This brief looks for the pressure at which W3Mo5N8 (P3m1) has a mean nearest-neighbour distance of 2.1371 Å, to within 0.0005 Å. The calculations use PBEsol and are run with Quantum ESPRESSO 7.5. For reference, the available settings are 0, 2, 4 and 6 GPa, and no others.

Starting at 0 GPa, the calculation gives 2.1432 Å.
A value that is too high calls for a change of setting, and pressure usually brings the atoms closer together. The next choice is 4 GPa, with a result of 2.1370 Å.
This lies within the tolerance, so the search ends after two runs.